**Biaxial strain in the (001) plane and the strain normal to the plane of CsAu (CsCl type)**

We seek the biaxial strain in the (001) plane for which the calculated strain normal to the plane of CsAu (CsCl type) equals -1.1 % within 0.1 %. All runs use PBEsol in VASP 6.6.1. The admissible settings are -1, -0.5, +0.5 and +1 %, and no values between them are computed.

A first calculation at +0.5 % gives -0.5 %. So far the value is too high. It is known that a crystal that is stretched in a plane usually gets thinner across it. The search therefore moves to +1 %, with the result -1.0 %. This is within the tolerance, so the search ends.